Here we search for the pressure that gives TaPb2BiO6 (P4/mmm) a density of 10.015 g/cm³, to within 0.030 g/cm³. The calculations are done with PBEsol, using CP2K. Only the following settings are open to us for calculations: 0, 2, 4, 6 and 8 GPa. Any answer must come from one of these.

As a starting point we choose 0 GPa, and the calculation gives 9.689 g/cm³. Let us use what we know from physics. The current value is too low, and pressure raises the density. That points us toward 2 GPa, and the calculation gives 9.849 g/cm³.

The last two runs define a straight line, and that line reaches the target near 4.1 GPa. The closest setting on offer is 4 GPa. It gives 9.999 g/cm³. This is close enough to the target of 10.015 g/cm³, so the search ends after three runs.